Which of 8 crystals of space group P6_3mc reaches a band gap of 0.674 eV, within 0.040 eV? Candidates are calculated one after another with rVV10 in the unnamed plane-wave code. Earlier calculations give the volume per atom for each candidate:

| candidate | volume per atom (Å³) |
|---|---|
| SnS2 | 23.655 |
| MoS2 | 18.315 |
| GaSe | 25.693 |
| PtS2 | 19.830 |
| AlSe | 25.721 |
| VS2 | 17.855 |
| WS2 | 18.509 |
| ZrS2 | 23.351 |

Earlier results for crystals of space group P6_3mc show that those with a larger volume per atom mostly have a larger band gap. This guides the choice of the next candidate. The first candidate is SnS2, with a band gap of 0.842 eV. To bring the value down, ZrS2 (volume per atom 23.351 Å³, so smaller) is tried: 0.918 eV. The result for ZrS2 moved away from the target, against the rule of thumb. Volume per atom is not the only factor. PtS2 follows, chosen for its smaller volume per atom of 19.830 Å³. Result: 0.657 eV. This is close enough to 0.674 eV. The crystal sought has been found after three runs.